# Finding the biaxial strain in the (001) plane at which TiSi2C3 (I-4m2) attains a chosen elastic constant C33

I sought the biaxial strain in the (001) plane at which the elastic constant C33 of TiSi2C3 (I-4m2) reaches 304.50 GPa within 3.00 GPa, using PBEsol calculations in Quantum ESPRESSO 7.5. Calculations can be carried out only at the following settings: 0, +1, +2 and +3 %.

The first run, at 0 %, gave 326.99 GPa. Starting from an extreme setting gave a value that was too high. With every remaining setting on one side, +1 % was tried next, and the result was 304.36 GPa. This lies within the tolerance around the target of 304.50 GPa, so I ended the search after two runs. If I interpolate between the runs, I obtain about +0.99 % as the setting giving exactly 304.50 GPa.